Screening crystals of four elements by minimum direct gap

The search looks among 16 crystals of four elements for one with a minimum direct gap of 1.89 eV ± 0.10 eV. Candidates are calculated one by one with PBE+SOC in GPAW. The structures had been relaxed with PBEsol before these calculations.

The following table gives the known mean atomic mass of every candidate.

| candidate | structure | mean atomic mass (u) |
|---|---|---|
| YScInN3 | Imm2 | 48.45 |
| TiZnCdSe4 | I-4 | 77.36 |
| AlGaInN3 | P3m1 | 42.26 |
| GaInAsP | P-4m2 | 72.61 |
| TaAg3Te2Se2 | Cmm2 | 114.71 |
| TaCu3Te2Se2 | Cmm2 | 98.09 |
| CaZn2SeS2 | Imm2 | 52.32 |
| GaInAsP | Pmm2 | 72.61 |
| LaAlInN3 | P3m1 | 53.79 |
| YAlInN3 | P3m1 | 45.45 |
| YScAlN3 | Imm2 | 33.81 |
| ScAlGa2N4 | P-42m | 33.43 |
| Ga4InSb2P3 | Cm | 73.02 |
| MgZn2SeS2 | Imm2 | 49.69 |
| AlGa2BN4 | P-42m | 29.16 |
| TaAu3Te2Se2 | Cmm2 | 148.13 |

The search draws on a trend seen earlier for crystals of four elements: a higher mean atomic mass mostly comes with a smaller minimum direct gap.

Candidate 1, GaInAsP (P-4m2), yields 0.38 eV.

To bring the value up, ScAlGa2N4 is chosen for its lower mean atomic mass of 33.43 u. It yields 2.98 eV.

A linear estimate from the last two results points to a mean atomic mass near 49.86 u. The closest remaining candidate is MgZn2SeS2, at 49.69 u, with 2.08 eV.

Linear estimate from the last two results: a mean atomic mass of about 53.12 u. Nearest remaining candidate: LaAlInN3 (53.79 u). Result: 0.70 eV.

Since the value is below the target, the next candidate has a lower mean atomic mass: CaZn2SeS2 at 52.32 u, giving 1.88 eV.

This crystal meets the target of 1.89 eV, and the search stops here.